We look for the strain along [010] under uniaxial stress that gives Lu2ScAlO6 (C2/m) a transverse strain of -0.63 %, within 0.07 %. Each run is an r2SCAN calculation in the unnamed plane-wave code. Runs were possible at a fixed set of settings only. These were -3, -1.5, +1.5 and +3 %.

We start at -1.5 %. The result is 0.35 %. It is known that a crystal that is stretched in one direction usually shrinks across it. With the value too high, the search turns to +1.5 %. The result there is -0.34 %. Fitting a straight line to the last two runs gives about +2.8 %. So the next run is at +3 %. It gives -0.66 %. The target is reached, and the search ends after three runs.